Among 8 germanium-doped crystals, we seek one with a substitution energy of 1.35 eV, allowing a deviation of 0.06 eV. Each candidate is calculated separately with LDA, using the unnamed plane-wave code. For each candidate, the distance to the site's neighbours is already available from earlier calculations and is collected in the table that follows.

```
candidate,crystal structure,defect,mean distance to neighbours (Å)
GaInSbAs,R3m,"Ge-doped, cell of 28 atoms",2.63
SiC,wurtzite,"Ge-doped, cell of 36 atoms",2.17
Ti2Ga,P6_3/mmc,"Ge-doped, cell of 36 atoms",2.74
Ta2Si,Ibam,"Ge-doped, −1% biaxial strain in the (100) plane, cell of 24 atoms",2.60
InGaZnO4,R3m,"Ge-doped, cell of 28 atoms",1.86
Cd2SnO4,Pbam,"Ge-doped, cell of 28 atoms",1.94
Al4CuPt,R-3m,"Ge-doped, cell of 24 atoms",2.49
Sc2InN3,P-3m1,"Ge-doped, +3% biaxial strain in the (0001) plane, cell of 24 atoms",2.21
```

In earlier results for germanium-doped crystals, a lower substitution energy mostly appears together with a larger distance to the site's neighbours, and the search used this relation to decide which candidates to calculate.

A first calculation, for Ge-doped SiC, returns 4.11 eV. Being above the target, this calls for a larger distance to the site's neighbours. The next candidate is therefore Ge-doped Ti2Ga, whose distance to the site's neighbours of 2.74 Å leads to -0.65 eV. Drawing a straight line through the two most recent results places the target near a distance to the site's neighbours of 2.50 Å. The nearest remaining candidate is Ge-doped Al4CuPt (2.49 Å), which yields 0.55 eV. Being below the target, this calls for a smaller distance to the site's neighbours. The next candidate is therefore Ge-doped Sc2InN3, whose distance to the site's neighbours of 2.21 Å leads to 1.32 eV. With this the search ended, since this crystal meets the target of 1.35 eV, after four runs in total.